This search varies the biaxial strain in the (001) plane for Sc2SiGeO7 (Cm). The target volume per atom is 12.065 Å³, within 0.020 Å³. Each run is a calculation with r2SCAN+rVV10 in the unnamed code. Only the settings -1.6, -0.8, 0, +0.8 and +1.6 % can be computed.

First run at 0 %. Result: 11.880 Å³. The value is too low. We know that stretching a crystal usually gives it more volume. So we move to +1.6 %. The result is 12.067 Å³. The run at +1.6 % gives 12.067 Å³. This meets the target of 12.065 Å³. Total: two runs. Interpolation between the runs puts exactly 12.065 Å³ at about +1.583 %.